**Matching a desired effective electron mass within crystals that contain indium**

A crystal with an effective electron mass of 0.04 mₑ, within 0.01 mₑ, is sought among 9 crystals that contain indium. One candidate at a time is calculated with WC in PySCF. The structures were not relaxed with the method used here but with PBEsol.

For each candidate, the band gap has been calculated before. These values are summarised in the table that follows.

<table>
<tr><th>candidate</th><th>structure</th><th>band gap (eV)</th></tr>
<tr><td>AlIn3N4</td><td>P-43m</td><td>0.49</td></tr>
<tr><td>InTl2I3</td><td>Cmmm</td><td>0.77</td></tr>
<tr><td>InBN2</td><td>P-4m2</td><td>0.82</td></tr>
<tr><td>InBN2</td><td>P3m1</td><td>0.84</td></tr>
<tr><td>Cs2InAgBrCl5</td><td>I4mm</td><td>0.54</td></tr>
<tr><td>InAlSb2</td><td>P3m1</td><td>0.46</td></tr>
<tr><td>AlInB2N4</td><td>P3m1</td><td>0.95</td></tr>
<tr><td>ScInN2</td><td>P-4m2</td><td>1.24</td></tr>
<tr><td>In2TeS</td><td>Pmn2_1</td><td>0.48</td></tr>
</table>

The choice of candidates is guided by earlier results for crystals that contain indium. In these, the effective electron mass is mostly larger when the band gap is larger.

Candidate 1 is InBN2 (P-4m2). Its effective electron mass is 0.16 mₑ.

Since the value is too high, Cs2InAgBrCl5 is taken next for its smaller band gap of 0.54 eV. The result is 0.23 mₑ.

Cs2InAgBrCl5 does not follow the rule of thumb, as its result moved away from the target. Other factors besides the band gap play a role. Since the value is too high, In2TeS is taken next for its smaller band gap of 0.48 eV. The result is 0.18 mₑ.

The value lies above the target. The next choice is InAlSb2, with a smaller band gap of 0.46 eV. It gives 0.04 mₑ.

This crystal meets the target within the tolerance. The search is complete.